Mean nearest-neighbour distance of crystals that contain germanium and selection of a candidate

This search concerns 9 crystals that contain germanium, of which one with a mean nearest-neighbour distance within 0.03 Å of 2.10 Å is to be found. Each candidate is evaluated separately in VASP with PBEsol. The table below lists the candidates together with their mean atomic mass, which is available beforehand.

| candidate | structure | mean atomic mass (u) |
|---|---|---|
| Ge4P7N | R3 | 43.4 |
| HfNiGe | P6_3mc | 103.3 |
| SiGe5N8 | Pm | 35.9 |
| HfSi4GeC6 | P3m1 | 36.3 |
| Ca2Cd6SiGe | P4mm | 85.5 |
| Ti2GeSnO8 | P-1 | 34.6 |
| BaGe2SnO7 | Imma | 46.7 |
| NiPtGe | Pmn2_1 | 108.8 |
| TiVSiGe | Cm | 49.9 |

For crystals that contain germanium, earlier results indicate that the mean nearest-neighbour distance is mostly larger where the mean atomic mass is higher. The candidates are chosen on this basis. Starting with SiGe5N8, a value of 1.81 Å was obtained. To bring the value up, the next pick had a higher mean atomic mass. It was TiVSiGe, whose mean atomic mass was 49.9 u, and the result was 2.59 Å. Joining the last two results by a straight line, the target corresponds to a mean atomic mass of approximately 41.1 u. The calculation for Ge4P7N, the nearest remaining candidate at 43.4 u, gave 2.11 Å. The result lies within the tolerance, and the crystal is taken as the one that was looked for.